A search was made for the biaxial strain in the (0001) plane at which the volume per atom of Sb2Te3 (R-3m) equals 32.4 Å³ to within 0.1 Å³, using r2SCAN+D3(BJ) as implemented in VASP 6.6.1. Only the settings -2, -1, 0, +1 and +2 % can be examined, as the runs are restricted to these values.

The first calculation, at 0 %, gives 32.7 Å³. It is known that stretching a crystal usually gives it more volume. As the result so far was too high, the search continued with -1 %, yielding 32.4 Å³. At -1 %, with 32.4 Å³, the target of 32.4 Å³ is met after two runs in total.